Finding the strain along [11-20] under uniaxial stress that gives ZnCdTe2 (P3m1) its target mean nearest-neighbour distance

Task for ZnCdTe2 (P3m1): tune the strain along [11-20] under uniaxial stress until the mean nearest-neighbour distance hits 2.7173 Å, within 0.0006 Å. All runs use PBE in VASP. The setup allows runs at -3, -2, -1 and 0 % and at no other settings.

We start at 0 % and get 2.7293 Å. The current value is too high. Because stretching a crystal usually moves its atoms apart, the search continues with -2 % and gets 2.7215 Å. Drawing a straight line through the last two points puts the target near -3.1 %. At -3 %, the nearest option, we obtain 2.7177 Å. The result falls within the tolerance, and the search ends.